Share of Lu replaced by Sc needed for the target lattice parameter a of LuOs2 (P6_3/mmc)

Goal: the share of Lu replaced by Sc at which the lattice parameter a of LuOs2 (P6_3/mmc) reaches 5.1901 Å, within 0.0030 Å. Calculations with PBEsol in VASP 6.6.1 answer this. Calculations can be run at 0, 25, 50, 75 and 100 % and at no other settings.

Starting at 100 % gives 5.1487 Å. Since the first run, at an extreme setting, came out too low, settings on only one side are left. Next: 75 %, giving 5.1639 Å.

By a straight line through the last two points, the target lies near 32 %. At 25 %, the closest available, the result is 5.1963 Å. With the target between 25 % and 75 %, the next run is at 50 %, which gives 5.1796 Å. Neither 25 % nor 50 %, adjacent among the available settings, comes within tolerance of the target, although 5.1901 Å lies between their results. The nearer one is 25 % (5.1963 Å). Interpolating linearly, the target would be reached at about 34 %.